The question here: at what pressure does the volume per atom of Nb2AlC (P6_3/mmc) reach 14.07 Å³, within 0.03 Å³? We answer it with PBEsol calculations in GPAW. Calculations can be done at 0, 2, 4 and 6 GPa and at no other settings.

We start at 0 GPa and get 14.28 Å³.

So far the result is too high. We know that pressure lowers the volume per atom. That points us to 4 GPa, and this run gives 13.99 Å³.

From a linear estimate, the target should lie near 2.9 GPa. The closest setting available is 2 GPa, giving 14.13 Å³.

The results for the neighbouring settings 2 GPa and 4 GPa bracket 14.07 Å³, but both fall outside the tolerance. The nearest is 2 GPa, at 14.13 Å³. If we interpolate in a straight line, the target sits at about 2.9 GPa.

All runs so far, listed in the order they were done:

| pressure (GPa) | volume per atom (Å³) |
|---|---|
| 0 | 14.28 |
| 4 | 13.99 |
| 2 | 14.13 |